The band gap of Li4BrCl3 (C2/m) as a function of biaxial strain in the (010) plane, and where it hits the target

The aim is to find the biaxial strain in the (010) plane at which Li4BrCl3 (C2/m) has a band gap of 5.46 eV, to within 0.03 eV. The runs use PBEsol in VASP. The settings available for the runs are -2.4, -1.2, 0, +1.2 and +2.4 %, and no others.

First setting: −2.4 %. Result: 5.74 eV. The value from the first run, made at the extreme setting, is too high. With only one direction left, we take 0 % next. The result is 5.46 eV. This is within the tolerance, so the search ends here.